## Effect of biaxial strain in the (001) plane on the mean nearest-neighbour distance of HfTiW2O8 (P2/m)

Sought here is the biaxial strain in the (001) plane at which HfTiW2O8 (P2/m) attains a mean nearest-neighbour distance of 1.9960 Å, within 0.0010 Å, as calculated with r2SCAN in VASP 6.6.1. Calculations can only be run at -2.4, -1.2, 0, +1.2 and +2.4 %.

The search begins at 0 %, which gives 1.9877 Å. So far the value is too low. Since stretching a crystal usually moves its atoms apart, the next setting lies on the side that corrects this, and +2.4 % gives 1.9986 Å. The target lies between the results at 0 % and +2.4 %, so the next run is at +1.2 %, between them. It gives 1.9927 Å. Here no available setting meets the tolerance. The target of 1.9960 Å falls between the results for the adjacent settings +1.2 % and +2.4 %. The closest result is 1.9986 Å, from +2.4 %. On a straight line between the two, the target would lie at about +1.9 %.